The volume per atom of Ti2N (I4_1/amd) as a function of the biaxial strain in the (001) plane

The question is at which biaxial strain in the (001) plane the volume per atom of Ti2N (I4_1/amd) reaches 12.18 Å³, to within 0.01 Å³. Calculations with tblite 0.8.0 at the GFN1-xTB level are used to answer it. Calculations are, however, available only at -0.75, 0, +0.75 and +1.5 %, so the answer must be drawn from these settings alone.

We begin at 0 %, which gives 12.24 Å³. Because stretching a crystal usually gives it more volume, a value that is too high indicates which side of the range to explore. The next run, at -0.75 %, yields 12.17 Å³. The target of 12.18 Å³ is thereby met to within the tolerance, and the search stops here.